Our aim is a crystal with a transverse speed of sound of 1.8 km/s, within 0.1 km/s, among 8 crystals that contain mercury. We calculate candidates one after the other with Stillinger-Weber in LAMMPS 22 Jul 2025.

We already know the mean atomic mass of all candidates, as the following table shows.

| candidate | structure | mean atomic mass (u) |
|---|---|---|
| ZnHgSe2 | P3m1 | 106.0 |
| Hg5TeSe4 | Imm2 | 144.6 |
| Hg4Te2SeS | P3m1 | 146.1 |
| Zn5HgSe2S4 | P3m1 | 67.8 |
| ZnHg3TeSe2S | Amm2 | 123.1 |
| ZnCdHgSe3 | C222 | 102.5 |
| Hg4TeSe2S | Amm2 | 140.0 |
| Zn3HgTe2SeS | Cm | 95.4 |

Among crystals that contain mercury, a higher mean atomic mass mostly goes with a lower transverse speed of sound, according to earlier results. The search uses this to pick candidates. The search begins with Zn5HgSe2S4. Its transverse speed of sound is 2.4 km/s. We are above the target and move to a higher mean atomic mass: ZnHg3TeSe2S, at 123.1 u, yields 1.6 km/s. A linear estimate from the last two results suggests a mean atomic mass of roughly 109.3 u. The closest remaining candidate is ZnHgSe2, with 106.0 u, whose calculation yielded 1.8 km/s. This crystal is the one the search looks for, so it ends here.